## Screening crystals that contain tungsten for a specified volume per atom

Aim: to find which of 12 crystals that contain tungsten has a volume per atom of 16.280 Å³, within 0.100 Å³. The volume per atom is calculated with EAM in LAMMPS, one candidate at a time.

Below is the known mean atomic mass of every candidate.

| candidate | structure | mean atomic mass (u) |
|---|---|---|
| Ta2W | Fmmm | 182 |
| TiW | P2_1/m | 116 |
| Co3AgW2 | R-3m | 109 |
| Ta5W3 | Cmm2 | 182 |
| AlWMo2 | P2/m | 101 |
| Ta3W4 | R3 | 183 |
| Co6WMo | P4/mmm | 79 |
| TaWMo2 | Heusler | 139 |
| Ta3AgW4 | Pm | 173 |
| WMo | CsCl type | 140 |
| TaW | Amm2 | 182 |
| Ta4WMo5 | P4/mmm | 139 |

Earlier work on crystals that contain tungsten shows that a higher mean atomic mass is mostly found together with a larger volume per atom, and this is used to direct the search.

1. First to be calculated is Ta3AgW4, with 16.983 Å³.
2. The result exceeds the target. The next candidate therefore has a lower mean atomic mass: TaWMo2 (139 u), which gives 16.268 Å³.

This is the crystal that was sought, and the search ends.